Selection of a crystal by minimum direct gap from crystals of space group Pm

The question is which of 10 crystals of space group Pm has a minimum direct gap of 1.06 eV, within 0.09 eV. The minimum direct gap is calculated with PBE in Quantum ESPRESSO, one candidate at a time. The candidates are listed below together with their known mean atomic masses.

| candidate | mean atomic mass (u) |
|---|---|
| AlIn2AsN4 | 48.4 |
| Al2GaN3 | 27.6 |
| Y3AlGa3InN8 | 45.6 |
| Ga2BAsN4 | 35.2 |
| Hg5PbS6 | 116.9 |
| Al2GaInCd2O8 | 42.2 |
| Al3In2As3N8 | 40.5 |
| Si2GeSnO8 | 31.3 |
| Si2Ge3SnN8 | 36.1 |
| AlGa2BN4 | 29.2 |

Earlier results for crystals of space group Pm show that those with a higher mean atomic mass mostly have a smaller minimum direct gap, and this trend guided the choice. The search begins with Ga2BAsN4, which gives 1.66 eV. Too high a value calls for a higher mean atomic mass, so AlIn2AsN4, with 48.4 u, follows and gives 0.55 eV. Drawing a straight line through the last two points suggests a mean atomic mass of roughly 42.3 u, and Al2GaInCd2O8, at 42.2 u, is the closest candidate left. Its value is 1.04 eV. Its result meets the target of 1.06 eV within the tolerance, which identifies it as the crystal sought.